For CuAuSn2 (P-3m1), which share of Au replaced by Hg gives a lattice parameter c of 5.2336 Å within 0.0010 Å? Calculations with PBEsol in VASP answer this. We can run at 0, 11.11, 16.67 and 25 % and at no other setting.

We begin at 16.67 % and get 5.2416 Å. Too high. The direction is not yet known. A probe at 11.11 % gives 5.2365 Å.

The step was too small. Going further, to 0 %, gives 5.2336 Å. That meets the target of 5.2336 Å within the tolerance. No further runs are needed.